### Strain along [100] under uniaxial stress required for a given volume per atom in Mg2Mn2N (P4/mmm)

The aim is the strain along [100] under uniaxial stress giving Mg2Mn2N (P4/mmm) a volume per atom of 14.296 Å³, within 0.010 Å³, found by PET-OMat-S calculations in UPET. The computed data cover only the settings 0, +0.5, +1 and +1.5 %.

The first run, at +1.5 %, gives 14.315 Å³. The value so far is too high. Since stretching a crystal usually gives it more volume, the next run uses +0.5 %, which gives 14.216 Å³. Since the target falls between the runs at +0.5 % and +1.5 %, the next run, at +1 %, gives 14.265 Å³. The target of 14.296 Å³ lies between the results for the adjacent settings +1 % and +1.5 %, neither of which is within the tolerance. The search therefore ends without a match. The nearest result, 14.315 Å³, belongs to +1.5 %, and linear interpolation places the target at about +1.31 %.